**The density of TaVO5 (P2_1/m) as a function of strain along [100] under uniaxial stress**

At which strain along [100] under uniaxial stress does the density of TaVO5 (P2_1/m) reach 5.586 g/cm³, within 0.006 g/cm³? We answered this with calculations using PET-OMat-S in UPET. The available runs are restricted to -3, -2, -1 and 0 %, and intermediate settings were not computed.

Starting at 0 %, we obtain 5.550 g/cm³. The value so far is too low, and since stretching a crystal usually lowers its density, the next run moved to −2 %, which gave 5.629 g/cm³. From a straight line through the two latest points, the target should lie at about −0.9 %. The closest setting, −1 %, gives 5.586 g/cm³. This lies within the tolerance around the target of 5.586 g/cm³, so the search ends after three runs.

All of these runs are collected in the following table in the order in which they were carried out.

| strain (%) | density (g/cm³) |
|---|---|
| 0 | 5.550 |
| −2 | 5.629 |
| −1 | 5.586 |